**Which value of the biaxial strain in the (0001) plane gives Cu (hcp) the wanted in-plane stress**

The aim was an in-plane stress of −1.865 GPa for Cu (hcp), within 0.300 GPa, by varying the biaxial strain in the (0001) plane. Calculations used SevenNet-0 in SevenNet. Only -1.6, -0.8, +0.8 and +1.6 % are available as settings for the runs.

Starting at −1.6 %, we obtain −3.714 GPa.

The current result is too low. Because more stretching needs more tensile stress, the search moved to −0.8 %, which gave −1.754 GPa. This meets the target within the tolerance. The search required two runs.